Here the question is which of 8 crystals of space group Imm2 that contain palladium gives a formation energy of 0.0517 eV/atom. A deviation of 0.0100 eV/atom is allowed. The formation energy is calculated candidate by candidate, using SevenNet-l3i5 in SevenNet.

The table below shows the mean nearest-neighbour distance for each candidate. These values come from earlier calculations.

```json
[
  {"candidate": "Pd3Rh5Mo", "mean nearest-neighbour distance (Å)": 2.6930},
  {"candidate": "TaPd3Rh5", "mean nearest-neighbour distance (Å)": 2.7044},
  {"candidate": "Co3Pd", "mean nearest-neighbour distance (Å)": 2.4773},
  {"candidate": "Ca2MgPdPt", "mean nearest-neighbour distance (Å)": 2.8334},
  {"candidate": "AuPd", "mean nearest-neighbour distance (Å)": 2.8311},
  {"candidate": "Pd3Rh5W", "mean nearest-neighbour distance (Å)": 2.7036},
  {"candidate": "In5Ni6Pd", "mean nearest-neighbour distance (Å)": 2.5731},
  {"candidate": "CrPd3Rh5", "mean nearest-neighbour distance (Å)": 2.6329}
]
```

Earlier results cover crystals of space group Imm2 that contain palladium. In them, the formation energy is mostly lower where the mean nearest-neighbour distance is larger. This helps decide which candidate to try.

The first calculation is for Ca2MgPdPt. It gives a formation energy of -0.7810 eV/atom. This lies below the target. A smaller mean nearest-neighbour distance should help. Co3Pd is taken next, with a mean nearest-neighbour distance of 2.4773 Å. The result is 0.0568 eV/atom. The search ends here. This crystal is the one sought.